Screening crystals of three elements for a target effective hole mass

The goal was to identify which of 13 crystals of three elements has an effective hole mass of 0.49 mₑ to within 0.09 mₑ. For this purpose, the effective hole mass was calculated with PBEsol in GPAW 26.7.0, one candidate after another.

The following table gives, for each candidate, the band gap known from earlier calculations.

```
candidate	structure	band gap (eV)
Ag3PO3	R3c	1.237
SrTe2O6	Cmcm	1.975
Ca3SbCl3	Pm-3m	1.687
AlAgSe2	I-42d	1.064
KSnF3	cubic perovskite	1.433
AlBiS3	P2_1/m	1.349
TiSnO3	Amm2	1.158
Li6BiSb	Pmmn	0.480
Li8I7Cl	Fm-3m	3.635
ScTaO4	P2_1/c	2.612
LuTaO4	I-4m2	2.534
RbKSe3	Cm	0.625
Li6BiAs	P4/mmm	0.518
```

Earlier results for crystals of three elements show that those with a larger band gap mostly also have a larger effective hole mass, and this trend guided the choice among the candidates.

We began with Ag3PO3, for which the calculation yields 0.61 mₑ. This is above the target, so we turned to a crystal with a smaller band gap, namely TiSnO3 (1.158 eV), which gives 0.44 mₑ. With agreement within the tolerance, this crystal is the one sought, found after two runs.